## Finding the thickness of a film with (11-20) faces at which LaI (NiAs type) reaches a given density of states near the Fermi level

The task is to determine at which thickness of a film with (11-20) faces the density of states near the Fermi level of LaI (NiAs type) comes to 1.04 states/eV per atom within 0.05 states/eV per atom. Each run is an r2SCAN+rVV10 calculation in the unnamed plane-wave code. In this exercise the calculations can be carried out only at the settings 4, 6, 8 and 9.9 Å, so the answer must be chosen from among these values.

At 4 Å, the starting point, the result is 1.77 states/eV per atom. With the first setting taken from one end of the range, the value it gives is too high, and so the search can only continue in one direction. Moving on to 8 Å, we obtain 0.83 states/eV per atom.

The results at 4 Å and 8 Å bracket the target, so we choose 6 Å between them. This gives 1.05 states/eV per atom. The result lies within the tolerance, and the search for 1.04 states/eV per atom is complete after three runs.